In this example we had 8 crystals of space group Pm-3 that contain molybdenum and wanted to find one with a formation energy of 0.041 eV/atom, within 0.010 eV/atom. We calculated the formation energy with PBEsol in GPAW, one candidate at a time.

We began by looking up the volume per atom of each candidate, which earlier calculations had already provided. These values are collected here.

```
candidate  volume per atom (Å³)
TiPtMo6                  15.317
AgPtMo6                  15.327
Nb7Mo                    17.508
Al7Mo                    15.802
W7Mo                     15.884
AlGaMo6                  14.870
PtMo6Si                  14.831
AlPtMo6                  15.083
```

From earlier results we knew that, for crystals of space group Pm-3 that contain molybdenum, the formation energy mostly rose with the volume per atom. So when we needed a higher formation energy, we looked at candidates with a larger volume per atom. We started with AlPtMo6. Its formation energy was −0.193 eV/atom. Too low. We moved to a crystal with a larger volume per atom and chose W7Mo, at 15.884 Å³. Its result was 0.096 eV/atom. Using a linear estimate from the last two results, we expected the target at a volume per atom of about 15.732 Å³. Among the remaining candidates, Al7Mo was nearest, at 15.802 Å³. It gave −0.151 eV/atom. This search did not find a crystal, and it is worth seeing why it stopped. The results so far, read through the search rule, placed the wanted volume per atom between 15.802 Å³ and 15.884 Å³, and no untried candidate lay in that range. The closest one was W7Mo, with 0.096 eV/atom. In total the search took three runs.